I ask which of 11 crystals of 5 elements has a bulk modulus of 133.94 GPa, within 4.00 GPa, and calculate the bulk modulus one candidate at a time with PBEsol in GPAW.

I start from the mean nearest-neighbour distance values of the candidates, known from earlier calculations and collected in the following table.

\begin{tabular}{lrr}
\hline
candidate & structure & mean nearest-neighbour distance (Å) \\
\hline
BaSrZnTeO6 & F-43m & 2.1269 \\
Be2SiSnSb2As2 & P1 & 2.3587 \\
Ga2CuAgTe2Se2 & C2 & 2.4890 \\
CdCu2SiSe2S2 & Fmm2 & 2.2755 \\
Mg2Ge2SbAs2P & C2 & 2.4480 \\
KBaNbPbO6 & F-43m & 2.1829 \\
Zn3Al3AsP2S3 & Cm & 2.3295 \\
Be2SiGeAsP3 & P1 & 2.2024 \\
KNaTaNbO6 & Pmmm & 2.1433 \\
ZnBeGaCuS4 & I-4 & 2.1847 \\
CsRbNaYCl6 & F-43m & 2.8356 \\
\hline
\end{tabular}

Among crystals of 5 elements, a larger mean nearest-neighbour distance has mostly gone with a lower bulk modulus in earlier results, and I rely on this to choose among the candidates.

A first calculation for CdCu2SiSe2S2 yields 76.78 GPa. Since the value is too low, the next candidate should have a smaller mean nearest-neighbour distance. I take BaSrZnTeO6 (2.1269 Å), which yields 136.52 GPa. This crystal is the one sought, as its value is close enough to 133.94 GPa to meet the tolerance.